Crystals of space group I-4m2 that contain tellurium: selection by formation energy

To identify which of 10 crystals of space group I-4m2 that contain tellurium had a formation energy of -0.5401 eV/atom within 0.0200 eV/atom, the candidates were calculated individually with PBEsol in Quantum ESPRESSO.

Values of the volume per atom for each candidate were available from earlier calculations and are listed in the following table.

| candidate | volume per atom (Å³) |
|---|---|
| Zn5TeSe4 | 23.365 |
| RbMnTe2 | 33.253 |
| ZnHg2Te3 | 32.382 |
| Mg2Cd3TeS4 | 25.511 |
| MgPb4Te3Se2 | 38.372 |
| MgCd2Te3 | 34.026 |
| Mg3Hg2Te5 | 33.927 |
| GeSb2Te4 | 30.706 |
| Cd5TeSe2S2 | 27.956 |
| Zn5TeS4 | 20.778 |

In earlier results for crystals of space group I-4m2 that contain tellurium, crystals whose volume per atom was larger mostly also had a higher formation energy. Candidates were chosen with this in mind.

For Zn5TeS4, the first candidate, the calculated formation energy was -0.6990 eV/atom. The value lay below the target, so the search moved to a larger volume per atom. For Zn5TeSe4, with 23.365 Å³, the calculation gave -0.5961 eV/atom. A straight line through the last two results put the target at a volume per atom of about 24.773 Å³. Of the candidates left, Mg2Cd3TeS4 came nearest, at 25.511 Å³, and it gave -0.8674 eV/atom. Against the expected tendency, Mg2Cd3TeS4 gave a value further from the target, so the volume per atom could not account for everything. As the value fell short of the target, the next candidate was ZnHg2Te3, whose volume per atom was larger at 32.382 Å³. The result was -0.1965 eV/atom. By a linear estimate from the two latest results, the target corresponds to a volume per atom of about 28.863 Å³. The closest remaining candidate, Cd5TeSe2S2 at 27.956 Å³, yielded -0.5277 eV/atom. This result identified the crystal that had been sought, after five runs.